### Strain along [001] under uniaxial stress as a means of fixing the density of SrSnO3 (cubic perovskite)

This experiment determines, with PBE in VASP, the strain along [001] under uniaxial stress at which SrSnO3 (cubic perovskite) has a density within 0.007 g/cm³ of 6.079 g/cm³. Only the settings -2, -1, 0, +1 and +2 % are available for the calculations.

At -1 % the first result is 6.109 g/cm³. At this stage the result is too high, and stretching a crystal usually lowers its density. Setting 0 % is therefore run next. It gives 6.074 g/cm³. The result agrees with the target of 6.079 g/cm³ to within the tolerance, so the search is complete after two runs.